## The search for a specified longitudinal speed of sound among crystals of space group C2/m that contain arsenic

Which of 8 crystals of space group C2/m that contain arsenic has a longitudinal speed of sound of 3.79 km/s, to within 0.07 km/s? To answer this, the longitudinal speed of sound is calculated for one candidate at a time, with MACE-MPA-0 in MACE.

Previous calculations provide the volume per atom of each candidate, and the table below gathers them together.

| candidate | volume per atom (Å³) |
|---|---|
| LaYRu4As4 | 18.33 |
| NbAs2 | 18.07 |
| Hf5As5O2 | 17.14 |
| CsNdNi4As4 | 19.73 |
| Ta2Nb3As5 | 18.59 |
| TaAsP | 16.90 |
| NaScMn4As4 | 16.50 |
| Sr2LaTaAs4 | 26.71 |

Within crystals of space group C2/m that contain arsenic, earlier calculations suggest that a larger volume per atom usually comes with a lower longitudinal speed of sound. That tendency guides which candidate is tried next.

For the first candidate, CsNdNi4As4, the longitudinal speed of sound comes out at 3.49 km/s. As the result lies below the target, the next choice is LaYRu4As4, with a smaller volume per atom of 18.33 Å³. It gives 4.86 km/s. The last two results, taken on a straight line, point to a volume per atom of about 19.42 Å³. We therefore take Ta2Nb3As5, whose volume per atom of 18.59 Å³ is nearest, and obtain 4.71 km/s. The search ends here without a match. Judging by the results so far and the rule that guided the search, the crystal sought should have a volume per atom between 18.59 Å³ and 19.73 Å³, yet none of the candidates still untried falls in that range. The closest result was that of CsNdNi4As4, at 3.49 km/s.